This experiment searches 14 films that contain oxygen for an ionisation energy of 5.66 eV, with a tolerance of 0.10 eV. The ionisation energy of each candidate is obtained separately with PBEsol in VASP. The mean nearest-neighbour distance of each candidate is known from earlier calculations and is listed below.

```
candidate         crystal structure                     film  mean nearest-neighbour distance (Å)
Mg4ZnO5(100)                      –  13 Å, Mg at the surface                               2.0002
MgCd2O3(11-20)                 P3m1                    3.4 Å                               1.9684
InCuO2(11-20)              P6_3/mmc                    8.3 Å                               1.8949
ZrO2(001)                         –    8 Å, O at the surface                               1.9973
GeO2(0001)                   P3_221                    5.7 Å                               1.6998
CsAuO(100)                     Cmcm                    8.7 Å                               2.3197
Hf2SeO3(100)                      –  10 Å, Se at the surface                               2.1146
Sr2ZrHfO6(100)                 I4/m                   11.5 Å                               2.1134
Al2Ga2GeO8(001)                C2/m                    7.6 Å                               1.8188
Mg3Zn2O5(100)                  C2/m                    8.7 Å                               1.9811
LaBO3(010)                        –    8 Å, O at the surface                               1.5683
Ag2O(111)                     Pn-3m                    8.1 Å                               2.0442
LiInSi2O6(001)                 C2/c                   10.1 Å                               1.6901
AlGaCu2O4(10-10)              P-3m1                   12.6 Å                               1.8653
```

For films that contain oxygen, previous results show that the ionisation energy is mostly lower where the mean nearest-neighbour distance is larger. The next candidate is chosen with this in mind.

The calculation of Sr2ZrHfO6(100), as first candidate, yields 6.03 eV. Above target. Next: Hf2SeO3(100), larger mean nearest-neighbour distance (2.1146 Å). Result: 5.63 eV. The result matches the target of 5.66 eV, so this crystal is the one looked for, found after two runs.